**Searching among crystals that contain aluminium for a target formation energy**

We have 11 crystals that contain aluminium and want one with a formation energy of -0.824 eV/atom, give or take 0.030 eV/atom. The formation energy is calculated with PET-OMat-S, using UPET 0.3.1, for one crystal at a time.

Earlier calculations provide the mean nearest-neighbour distance for all candidates, listed here.

\begin{tabular}{lrr}
\hline
candidate & structure & mean nearest-neighbour distance (Å) \\
\hline
InAlSb2 & Cm & 2.892 \\
Zn3Al3As2PS3 & Cm & 2.364 \\
ZnAlAsS & R3m & 2.380 \\
Ti3Al3RhRu5 & P4mm & 2.610 \\
TiAlCoNi & Pmmm & 2.518 \\
AlMo & Cmme & 2.681 \\
AlIn5P6 & Pmm2 & 2.509 \\
TaAl10Co & R-3 & 2.706 \\
AlGa2In3Sb3As3 & P31m & 2.651 \\
AlGaAg2S4 & P3m1 & 2.448 \\
Al2GaInN4 & I-4 & 1.949 \\
\hline
\end{tabular}

The search is guided by a trend seen in earlier results for crystals that contain aluminium, where a larger mean nearest-neighbour distance mostly goes with a higher formation energy.

We start with AlGaAg2S4. Its formation energy is -0.528 eV/atom. To bring the result down, we pick a crystal with a smaller mean nearest-neighbour distance, namely Zn3Al3As2PS3 at 2.364 Å. The calculation gives -0.678 eV/atom. The result is above the target, so the next candidate should have a smaller mean nearest-neighbour distance. We take Al2GaInN4, whose mean nearest-neighbour distance is 1.949 Å, and get -0.814 eV/atom. That is within the tolerance, so this crystal is the one we wanted.